Which of 10 crystals of space group Pmm2 has a density of 6.3 g/cm³, within 0.3 g/cm³? To find out, I calculated the density of the candidates one at a time with PBEsol in Quantum ESPRESSO.

Each candidate's mean atomic mass, known in advance, is given below:

| candidate | mean atomic mass (u) |
|---|---|
| ZnCd3Se4 | 89.81 |
| ZrW3Si4 | 94.39 |
| Sc2GaInN4 | 41.31 |
| TaNb3Bi4 | 161.95 |
| IrRu3 | 123.86 |
| ZnIn2Pd | 100.36 |
| Sr2ZrTiO6 | 41.03 |
| SrHgAsBr | 110.76 |
| ZrHfSi2O8 | 37.82 |
| Sn5C3 | 78.70 |

In earlier results for crystals of space group Pmm2, the mean atomic masses and densities mostly rise together, a higher mean atomic mass going with a higher density. I used this when choosing among the candidates.

The first candidate was TaNb3Bi4, for which the density came out as 12.0 g/cm³.

To bring the value down, the next crystal needed a lower mean atomic mass. I took ZrW3Si4, with 94.39 u, and the result was 10.2 g/cm³.

This value is too high. A lower mean atomic mass was called for, so I chose Sc2GaInN4, at 41.31 u, which gave 6.2 g/cm³.

This is the crystal sought. The search took three runs in total.